This section searches for the shear strain between [001] and [110] at which Co5Ni4 (I4/mmm) has a mean nearest-neighbour distance of 2.4563 Å, within 0.0007 Å. The runs use PET-OMat-S in UPET. The data set covers 0, +0.75, +1.5 and +2.25 % and no intermediate settings.

A first calculation at 0 % yields 2.4614 Å. Starting from an end of the range produced a value that was too high, so all remaining candidates lie on one side. Next in line is +0.75 %, with a result of 2.4608 Å.

Since the direction was right but the step too small, +2.25 % comes next, with 2.4474 Å. By a linear estimate from the last two runs, the target lies at about +1.25 %. Running at +1.5 %, the nearest available setting, gives 2.4562 Å. With the target of 2.4563 Å met within the tolerance, the search ends.